PET-MAD-S 1.6 calculations in UPET locate the biaxial strain in the (110) plane that gives AlGaCo2 (P4/mmm) a density of 7.63 g/cm³, within 0.02 g/cm³. The setup permits calculations at -1, 0, +1 and +2 % and at no other settings.

At −1 %, the first run yields 7.96 g/cm³. The current result is too high, and stretching a crystal usually lowers its density. The search therefore tries +1 % next and obtains 7.73 g/cm³. The straight line through the two latest runs hits the target at about +1.9 %. We take +2 %, the nearest setting, and obtain 7.62 g/cm³. The result lies within the tolerance, which ends the search after three runs.